The question here is which biaxial strain in the (110) plane brings the volume per atom of In3SbP2 (I-4m2) to 29.51 Å³, with a tolerance of 0.02 Å³. The runs were done with PBE in VASP 6.6.1. Keep in mind that runs can be done only at -1.5, -1, -0.5 and 0 %.

The first run, at 0 %, gives 29.63 Å³. The value so far is too high. Since stretching a crystal usually gives it more volume, the next run uses -1 %, which gives 29.36 Å³. From the last two runs, a linear estimate places the target at about -0.44 %. At -0.5 %, the nearest available setting, we obtain 29.50 Å³. This result is close enough to 29.51 Å³, so we stop here.